Which of 12 crystals of two elements has a maximum zone-centre phonon frequency without LO shift of 241.46 cm⁻¹, within 40.00 cm⁻¹? The maximum zone-centre phonon frequency without LO shift is calculated for one candidate at a time with PBEsol in SIESTA. From earlier calculations, the candidates have the following volumes per atom.

```
candidate,structure,volume per atom (Å³)
TlSe,I4/mcm,28.108
Cu3Rh,Cmmm,12.005
Si3Sn,P3m1,23.654
FeS2,Pnnm,13.157
CrC,rock salt,8.198
TiPt,CsCl type,15.546
InP,wurtzite,25.846
TlS,I4/mcm,25.571
VH2,fluorite,6.061
Cu3Pd,Cu3Au type,12.150
CuW,P4/nmm,13.870
NbH2,fluorite,7.724
```

In earlier results for crystals of two elements, those with a larger volume per atom mostly showed a lower maximum zone-centre phonon frequency without LO shift. Candidates are chosen with this in mind.

For CrC, the first candidate, the maximum zone-centre phonon frequency without LO shift comes out as 493.95 cm⁻¹. To lower the result, FeS2, with a larger volume per atom of 13.157 Å³, is calculated next: 484.82 cm⁻¹. Too high, so the search turns to a larger volume per atom, choosing TiPt (15.546 Å³), which gives 150.89 cm⁻¹. The last two results, joined by a straight line, point to a volume per atom near 14.898 Å³. Among those left, CuW at 13.870 Å³ is closest, and it gives 228.50 cm⁻¹. The search ends here, as this crystal fulfils the requirement.